Screening crystals that contain aluminium by Young's modulus

The goal here is to find, among 8 crystals that contain aluminium, a crystal with a Young's modulus of 59.0 GPa, within 8.0 GPa. Each candidate is calculated separately with PET-MAD-S 1.6 in UPET 0.3.1.

For each candidate we already have the mean nearest-neighbour distance from previous calculations:

| candidate | mean nearest-neighbour distance (Å) |
|---|---|
| Al2Ga2SbAs3 (Amm2) | 2.486 |
| AlS (Pnnm) | 2.301 |
| AlIn2SbAs2 (I-4m2) | 2.601 |
| SrAlS2F (P4/mmm) | 2.340 |
| Al4RuOs (P2_1/c) | 2.575 |
| Y2Sc3Al2InN8 (Pm) | 2.225 |
| Al7Ga2InSb6As4 (Pm) | 2.571 |
| AlInBi2 (R3m) | 2.796 |

The choice of candidate is guided by earlier results for crystals that contain aluminium, in which a larger mean nearest-neighbour distance mostly came with a lower Young's modulus.

1. For Al2Ga2SbAs3, the first candidate, the calculated Young's modulus is 91.3 GPa.
2. That is too high. Moving to a larger mean nearest-neighbour distance, we take Al7Ga2InSb6As4, whose mean nearest-neighbour distance is 2.571 Å. Its result is 78.0 GPa.
3. The value lies above the target. We therefore choose a crystal with a larger mean nearest-neighbour distance, namely AlIn2SbAs2 (2.601 Å), which gives 71.1 GPa.
4. Since the result is above the target, we look for a larger mean nearest-neighbour distance. AlInBi2, at 2.796 Å, gives 54.3 GPa.

This result meets the tolerance, so this crystal is the one we wanted.